# A screen of crystals of four elements for a given Young's modulus

Target: a Young's modulus of 195 GPa ± 7 GPa, sought among 9 crystals of four elements. Each candidate is a separate MACE-MPA-0 calculation in MACE 0.3.16.

The candidates and their mean nearest-neighbour distances, as obtained in earlier calculations, are as follows:

| candidate | structure | mean nearest-neighbour distance (Å) |
|---|---|---|
| Ti3VSi4Ge4 | Imm2 | 2.65 |
| Ta3CoPd2Ge3 | Amm2 | 2.50 |
| Zr2TiVSi8 | P2 | 2.54 |
| Li12I2BrCl9 | C2/m | 2.63 |
| MgTi6AlC2 | P4/mmm | 2.26 |
| Pd3Pt2RuSi3 | Amm2 | 2.43 |
| AlIn3Sb3N | P3m1 | 2.55 |
| Fe3CoNi2B6 | Amm2 | 1.96 |
| HfTa6SiC4 | P-6m2 | 2.31 |

Earlier results for crystals of four elements show that those with a larger mean nearest-neighbour distance mostly have a lower Young's modulus, and this guided the choice of candidates.

The first candidate is Li12I2BrCl9, with a Young's modulus of 38 GPa.

Too low. Moving to a smaller mean nearest-neighbour distance, the search takes MgTi6AlC2, at 2.26 Å, which returns 194 GPa.

As this is close enough to the target of 195 GPa, no further crystals were examined.